The aim is to identify, among 15 crystals of space group P1 that contain nitrogen, a crystal with a Debye temperature of 636.69 K within 10.00 K, calculating the Debye temperature of one candidate after another with SevenNet-0 in SevenNet. The following table gives, for each candidate, the volume per atom obtained in earlier calculations.

```
candidate      volume per atom (Å³)
Mg4SiGeSn2N8                   12.9
Mg3Si2Ge2SnN8                  12.2
MgSi2Ge2Sn3N8                  13.4
Al3GaIn2N6                     12.4
Mg4Si2GeSnN8                   12.0
AlGa3In2N6                     12.8
Y2Al2GaInN6                    13.9
TiSi2GeN4O2                    13.6
MgSiGeSnN4                     13.0
ZrSi2GeN4O2                    14.0
Al3GaIn2P2N4                   15.3
Li2SeC2SN2                     22.8
Al10GaInP6N6                   15.5
Si3GeN4O2                      12.6
SiGe3N4O2                      13.7
```

Earlier results for crystals of space group P1 that contain nitrogen show that those with a larger volume per atom mostly have a lower Debye temperature, and this guides the choice of candidates.

First to be calculated is Li2SeC2SN2, which comes out at 174.48 K. To bring the result up, a crystal with a smaller volume per atom is needed, and Mg4SiGeSn2N8, with a volume per atom of 12.9 Å³, gives 561.29 K. The value is too low, which points to a smaller volume per atom. The next choice, Mg4Si2GeSnN8 at 12.0 Å³, yields 640.47 K. The result lies within the allowed deviation from the target, and this crystal ends the search.